### Searching crystals that contain zirconium for a target shear modulus

The question here is which of 11 crystals that contain zirconium has a shear modulus of 30 GPa, within 3 GPa. The shear modulus is calculated with SevenNet-0 in SevenNet, one candidate at a time.

The mean nearest-neighbour distance of each candidate is known from earlier calculations and is listed below.

| candidate | mean nearest-neighbour distance (Å) |
|---|---|
| ZrCoBC (P4/nmm) | 1.852 |
| Zr6ZnCu (Pm-3) | 2.819 |
| ZrHfSiGeO8 (Imm2) | 1.880 |
| Zr6SnPbO8F12 (F-43m) | 2.210 |
| ZrHfSn2O8 (P2_1) | 2.094 |
| Ba2ZrRuO6 (P4/mmm) | 2.223 |
| BaSrZrNbO6 (Pmmm) | 2.240 |
| ZrHfTi2N4 (P4mm) | 2.112 |
| Zr10Al3P3 (P-62m) | 2.754 |
| ZrTi2TaO8 (Cmm2) | 1.995 |
| Zr6Al2CO (C2/m) | 2.404 |

Earlier results for crystals that contain zirconium show that those with a larger mean nearest-neighbour distance mostly have a lower shear modulus. This guides the choice of the next candidate.

First we calculate Ba2ZrRuO6, which gives 73 GPa.

Since the result exceeds the target, the next choice is Zr10Al3P3, whose mean nearest-neighbour distance of 2.754 Å is larger. It yields 29 GPa.

This crystal is the one the search was for. It took two runs to find it.